Searching films that contain silicon for a given work function

The task is to find, among 9 films that contain silicon, one whose work function is 4.40 eV to within 0.03 eV. Each candidate is calculated separately with PBEsol in the unnamed plane-wave code. The table below lists the mean nearest-neighbour distance of every candidate, taken from earlier calculations.

| candidate | crystal structure | film | mean nearest-neighbour distance (Å) |
|---|---|---|---|
| SiC4(10-11) | R-3m | 4.8 Å | 1.5190 |
| NiRuSi4(101) | P4/mmm | 15.9 Å | 2.3085 |
| Pt2SiGe(001) | P2_1 | 10.9 Å | 2.4140 |
| Ni4SiGe(010) | Pmn2_1 | 10.0 Å | 2.3047 |
| SiC3N4(010) | – | 11 Å, Si at the surface | 1.4504 |
| VW2Si6(010) | C2/m | 9.0 Å | 2.5167 |
| CoNiSiGe(010) | P2_1/m | 9.7 Å | 2.2519 |
| HfNi2Si2(100) | I4/mmm | 9.3 Å | 2.3350 |
| CeCo2Si2(100) | I4/mmm | 5.8 Å | 2.3649 |

Among films that contain silicon, a larger mean nearest-neighbour distance mostly goes with a smaller work function, according to earlier results. We use this to choose the next candidate. The search starts with SiC3N4(010), which gives 5.27 eV. To bring the value down, we pick a crystal whose mean nearest-neighbour distance is larger: VW2Si6(010), at 2.5167 Å. The result is 4.36 eV. A linear estimate based on the last two results points to a mean nearest-neighbour distance of about 2.4698 Å. We take Pt2SiGe(001), whose mean nearest-neighbour distance of 2.4140 Å is closest among those left, and get 4.69 eV. To summarize the outcome: the wanted crystal should have a mean nearest-neighbour distance between 2.4140 Å and 2.5167 Å, judging by the results and by the rule used throughout. None of the untried candidates lies there, so the search stops without a match. For reference, the closest value is 4.36 eV, found for VW2Si6(010).